# Matching a target estimated Vickers hardness within crystals that contain boron

Goal: among 10 crystals that contain boron, one with an estimated Vickers hardness of 22 GPa, within 1 GPa. Candidates run one by one with LDA in SIESTA 5.4.2.

The table gives the bulk modulus of each candidate, taken from earlier calculations.

| candidate | structure | bulk modulus (GPa) |
|---|---|---|
| GaBP2 | P-4m2 | 122 |
| BP | zinc blende | 168 |
| B2AsP | P-4m2 | 154 |
| B2AsN | P-4m2 | 212 |
| BP | wurtzite | 172 |
| B2SbAs | P-4m2 | 118 |
| BN | wurtzite | 409 |
| InBP2 | P-4m2 | 105 |
| B2PN | P-4m2 | 237 |
| B2PN | P3m1 | 227 |

The choice is guided by earlier results for crystals that contain boron: where the bulk modulus is higher, the estimated Vickers hardness is mostly higher.

First candidate: BP (zinc blende), estimated Vickers hardness 24 GPa.

The result is too high, so B2AsP follows, its bulk modulus lower at 154 GPa. Result 22 GPa.

It is within tolerance, so this is the crystal sought.